We seek, among 13 films that contain lead, one with an ionisation energy of 4.34 eV (tolerance 0.10 eV). Candidates are calculated one by one with PBEsol in GPAW.

For reference, earlier calculations provide the band gap of every candidate:

| candidate | crystal structure | film | band gap (eV) |
|---|---|---|---|
| PbCl2(100) | Pnma | 7.5 Å | 2.76 |
| Ge2PbSe3(001) | – | 9 Å, Ge at the surface | 0.60 |
| Pb3Te2S(100) | I4/mmm | 8.9 Å | 0.67 |
| CdPbTeSe(11-20) | R3m | 8.5 Å | 0.83 |
| Sn3PbO8(100) | Cmmm | 6.8 Å | 1.04 |
| GePbSeS(100) | Pmn2_1 | 4.1 Å | 1.10 |
| Pb4TeSe3(100) | C2/m | 21.4 Å | 0.45 |
| PbClF(100) | P4/nmm | 4.1 Å | 3.71 |
| Pb3Se2S(11-20) | P-3m1 | 4.3 Å | 1.56 |
| Si2PbC3(11-20) | P3m1 | 9.9 Å | 0.46 |
| SiGePbC(11-20) | R3m | 3.8 Å | 0.82 |
| Pb3Se2C3O7(010) | – | 8 Å, Se at the surface | 1.72 |
| SnPb2TeSe2(100) | Immm | 4.3 Å | 0.55 |

We are guided by earlier results for films that contain lead: where the band gap is larger, the ionisation energy is mostly higher as well.

The first candidate is GePbSeS(100). Its ionisation energy comes out at 4.76 eV. Above target, so the next candidate has a smaller band gap. This is Pb3Te2S(100), at 0.67 eV, giving 4.73 eV. Since the value exceeds the target, we choose a smaller band gap: Si2PbC3(11-20) (0.46 eV), which gives 4.31 eV. The result agrees with the target of 4.34 eV within the tolerance, so this is the crystal sought.